Searching crystals of four elements for a given effective hole mass

Among 11 crystals of four elements, I looked for one with an effective hole mass of 1.1 mₑ, within 0.1 mₑ, calculating one at a time with PBEsol in ABINIT 10.8.3.

Here is the band gap for each candidate, taken from earlier calculations:

```
candidate	band gap (eV)
BeCdSeS (R3m)	1.1
Al2GaAsP2 (I-4m2)	1.4
ZrHfTi2O8 (I-4)	3.2
AlAg2BS4 (I-4)	2.0
MgZrAl2O6 (P4/mmm)	2.0
AlInCu2O4 (P2/m)	1.0
Mg2ZnCdS4 (P3m1)	1.9
Ba2SrP2O8 (R-3m)	5.5
AlGaInN3 (P2_1)	1.7
K3Mo2ClO7 (P6_3/mmc)	3.3
Li2MgTa2O7 (I4/mmm)	2.2
```

The guide here was a trend from earlier results for crystals of four elements, in which a larger band gap mostly comes with a larger effective hole mass.

The first candidate was K3Mo2ClO7, and its effective hole mass came out as 8.5 mₑ. Since the result was too high, I moved to a crystal with a smaller band gap, AlInCu2O4 (1.0 eV), and got 1.1 mₑ. This one fits, and the search ended after two runs.